Finding the biaxial strain in the (0001) plane that gives NbWTeSe3 (P3m1) the wanted density

At which biaxial strain in the (0001) plane does the density of NbWTeSe3 (P3m1) come to 8.04 g/cm³, within 0.01 g/cm³? We answer this with calculations using PBE+D3(BJ) in VASP 6.6.1. Calculations were possible only at 0, +0.75, +1.5 and +2.25 %.

Our first run is at 0 %, and it comes out at 8.23 g/cm³. The value so far is too high. Since stretching a crystal usually lowers its density, the next setting should lie on the side that corrects this, so we try +0.75 %, which gives 8.13 g/cm³. From the last two runs, a linear estimate gives about +1.43 %. We take the nearest available setting, +1.5 %, and obtain 8.04 g/cm³. Since the result now agrees with the target within the tolerance, no further runs are needed.